**Screening crystals that contain hafnium for a given density**

Among 14 crystals that contain hafnium, we look for a density of 6.7 g/cm³, within 0.2 g/cm³. The density of each candidate is calculated in turn, with PET-MAD-S 1.6 in UPET.

For every candidate we already know the mean atomic mass, as the following table shows.

| candidate | structure | mean atomic mass (u) |
|---|---|---|
| HfGeO4 | F-43m | 52.5 |
| ZrHfTa2Si4 | Pmmm | 93.0 |
| HfMo3N4 | P-3m1 | 65.3 |
| HfTi2WO8 | Pmm2 | 48.8 |
| Sc2HfGeO7 | Cm | 41.2 |
| Zr3Hf3N8 | Imm2 | 65.8 |
| HfSi7C8 | P3m1 | 29.4 |
| Zr3HfTiN5 | Imm2 | 57.0 |
| HfTi3N4 | P4/mmm | 47.3 |
| HfTiSe4 | I4_1/amd | 90.4 |
| ZrHfTi2N4 | I-4m2 | 52.7 |
| Li2HfF6 | P-31m | 34.0 |
| ZrHf5N6 | P-62m | 89.0 |
| HfGe2N4 | P2_1/m | 54.3 |

For crystals that contain hafnium, earlier results give a useful rule: the mean atomic mass and the density mostly rise together, so a higher mean atomic mass points to a higher density. We let this guide the search.

The search starts at ZrHfTa2Si4, and the density we obtain is 9.2 g/cm³.

The result is above the target, so the next candidate should have a lower mean atomic mass. We take Zr3Hf3N8, whose mean atomic mass is 65.8 u, and get 8.2 g/cm³.

That is too high, so we turn to a crystal with a lower mean atomic mass: HfGe2N4, with 54.3 u. It gives 6.6 g/cm³.

This crystal is the one we were looking for, since its result lies within the tolerance of the target.